The task is to find the strain along [100] under uniaxial stress at which Si5Ge6Sn (Cm) has a transverse strain of 0.297 %, within 0.060 %. Calculations with GFN1-xTB, run in tblite 0.8.0, provide the answer. The available runs cover -2.4, -1.2, +1.2 and +2.4 % and nothing in between.

The first run, at +2.4 %, gives -0.597 %. So far the result is too low, and a crystal that is stretched in one direction usually shrinks across it. That points the search toward +1.2 %, where the value becomes -0.307 %.

Drawing a straight line through the last two points puts the target near -1.3 %. The closest setting we can use is -1.2 %, and it yields 0.311 %. This lies close enough to the target to end the search.

For reference, the runs appear below in the sequence in which they were made.

```
strain (%)  transverse strain (%)
2.4                        -0.597
1.2                        -0.307
-1.2                        0.311
```